A volume per atom of 28.106 Å³, within 0.020 Å³, is targeted for AlGa6InSb6As2 (Imm2) by varying the strain along [010] under uniaxial stress. All runs were made in the unnamed plane-wave code with r2SCAN. Only a fixed set of settings can be used for the runs, namely -2.4, -1.6, -0.8 and 0 %.

Starting at 0 %, the result is 28.208 Å³.
The value so far is too high. Since stretching a crystal usually gives it more volume, the next run uses -1.6 %, which gives 27.980 Å³.
A linear estimate from the last two runs puts the target at about -0.72 %. The closest setting available, -0.8 %, was used and gives 28.100 Å³.
The result is close enough to the target of 28.106 Å³, and three runs were needed in total.

A summary of all runs, in the order of execution, is given here.

```
strain (%)  volume per atom (Å³)
0                         28.208
-1.6                      27.980
-0.8                      28.100
```